## A chosen elastic constant C11 sought among crystals that contain gallium

For 10 crystals that contain gallium, the aim was to find one with an elastic constant C11 of 127 GPa, within 8 GPa. The elastic constant C11 was obtained one candidate at a time, with MACE-MPA-0 in MACE. The table below gives the formation energy for each candidate, as obtained in earlier calculations.

| candidate | structure | formation energy (eV/atom) |
|---|---|---|
| HfGaNi2As | I4mm | -0.4754 |
| Ga6Sb2P3N | P3m1 | -0.1514 |
| AlGa4P5 | I-4 | -0.4703 |
| YAl2Ga5O12 | R3 | -2.4449 |
| AlGa2SbP4 | P-4m2 | -0.2531 |
| Sc2GaInO6 | P-3m1 | -2.6344 |
| AlGa4InN6 | P3m1 | -0.5499 |
| Al2GaCu2 | P3m1 | -0.1375 |
| Ca4AlGa3Si4H4 | P3m1 | -0.4193 |
| GaBSbN | P3m1 | 0.0616 |

For crystals that contain gallium, a higher formation energy has been found in earlier results to go mostly with a lower elastic constant C11. The choice was guided by this.

For GaBSbN, the first candidate, the elastic constant C11 came out as 84 GPa. To bring the result up, Ca4AlGa3Si4H4 was taken next, as its formation energy of -0.4193 eV/atom is lower. It gave 130 GPa. The tolerance is met, so this is the crystal that was being looked for.